# A screen of crystals with the Heusler structure that contain gold by heat capacity at 300 K

This part of the data set asks which of 9 crystals with the Heusler structure that contain gold has a heat capacity at 300 K of 23.2 J/(K·mol of atoms), within 0.1 J/(K·mol of atoms). The heat capacity at 300 K is calculated for one candidate at a time with PET-OMAD-S in UPET.

For each candidate, the volume per atom is already known from previous calculations. These values are listed below.

| candidate | volume per atom (Å³) |
|---|---|
| MgScAu2 | 17.95 |
| HfInAu2 | 18.71 |
| YAu2Sn | 20.76 |
| ZrInAu2 | 18.92 |
| YInAu2 | 20.37 |
| ScAlAu2 | 17.20 |
| Zn2AgAu | 15.16 |
| Li2AgAu | 14.57 |
| ScInAu2 | 18.65 |

Earlier results for crystals with the Heusler structure that contain gold show that those with a larger volume per atom mostly have a higher heat capacity at 300 K. This guides the choice of candidates.

For the first candidate, ScInAu2, the calculation gives 25.2 J/(K·mol of atoms). That is above the target. The next candidate therefore has a smaller volume per atom: Li2AgAu, at 14.57 Å³, which gives 23.2 J/(K·mol of atoms). This is the crystal that was looked for, found after two runs.